Of 13 crystals that contain aluminium, which reaches a minimum direct gap of 2.001 eV (tolerance 0.100 eV)? Each candidate is calculated in turn with PBE in VASP. Structures: relaxed with PBEsol before these calculations. The table gives the known mean atomic mass of each candidate.

```
candidate           mean atomic mass (u)
AlGa3P4 (Cm)                       45.01
CaZrAl2O6 (P4/mmm)                 28.13
AlGa4InAs2P4 (Cm)                  57.87
Sc3Al2InN6 (Cm)                    32.31
AlInS3 (R-3)                       47.60
AlTlAsP (P3m1)                     84.31
Al6PN5 (P31m)                      21.91
Y6AlGaN8 (C2/m)                    46.39
Al2O3 (R-3c)                       20.39
Sc2AlGaN4 (P4/mmm)                 30.33
GaAlAs2 (Cm)                       61.64
Sc2AlIn2N5 (Cm)                    41.66
Ga3AlAs4 (R3m)                     66.98
```

The choice of candidate relies on earlier results for crystals that contain aluminium, in which a higher mean atomic mass mostly came with a smaller minimum direct gap.

Starting with AlTlAsP, the minimum direct gap comes out as 0.210 eV.

Being below the target, this result points to a crystal with a lower mean atomic mass. GaAlAs2, whose mean atomic mass is 61.64 u, gives 1.134 eV.

Linear estimate from the last two results: mean atomic mass about 40.37 u. Closest remaining candidate Sc2AlIn2N5 (41.66 u) gives 1.935 eV.

The target was 2.001 eV, and this crystal meets it. Search stopped after three runs.